We run VASP 6.6.1 with r2SCAN at several values of the biaxial strain in the (100) plane until the density of Bi2TeO6 (Cmce) lies within 0.02 g/cm³ of 9.07 g/cm³. Runs are possible only at -3, -2, -1 and 0 %, and the search therefore stays within this set.

We start at 0 % and obtain 8.83 g/cm³. The current value is too low. Since stretching a crystal usually lowers its density, the search moves to -1 %, which gives 8.95 g/cm³.

A straight line through the last two runs reaches the target at about -2.0 %. The nearest available setting is -2 %, and it gives 9.07 g/cm³. The result meets the target of 9.07 g/cm³ within the tolerance, so the search stops here.